At which biaxial strain in the (001) plane does the density of SiGe7 (C2/m) reach 5.222 g/cm³, within 0.006 g/cm³? I answer this with LDA calculations in CP2K. Runs are available at -0.5, 0, +0.5 and +1 % and at no other settings.

Run one, at 0 %: 5.179 g/cm³.

Result so far: too low. It is known that stretching a crystal usually lowers its density, which points to -0.5 %. That run gives 5.220 g/cm³.

This result lies within the tolerance of the target, and I stop after two runs.